This entry determines, by calculations with PBEsol in FLEUR, the pressure that brings the minimum direct gap of Li2O (antifluorite) to 5.568 eV within 0.040 eV. Results can be obtained at 0, 3, 6 and 9 GPa and at no other setting.

The search begins at 9 GPa, which gives 6.017 eV.

At the extreme setting used first, the value was too high. This leaves only the settings on one side to be tried. The run at 6 GPa gives 5.802 eV.

From the last two runs, a linear estimate puts the target at about 2.7 GPa. At 3 GPa, the nearest setting to this, the result is 5.569 eV.

This falls within the tolerance of the target, so the search ends.